We want to find the strain along [110] under uniaxial stress that brings the uniaxial stress of Al2SbAs (P-4m2) to 1.340 GPa, give or take 0.100 GPa, using PBEsol in GPAW. Runs can be done at -2, -1, +1 and +2 %, but not at any setting in between or beyond.

The first run, at +1 %, gives 0.632 GPa. So far the value is too low. Since more stretching needs more tensile stress, the next setting to try is +2 %, which gives 1.290 GPa. That falls close enough to 1.340 GPa, and the search is done.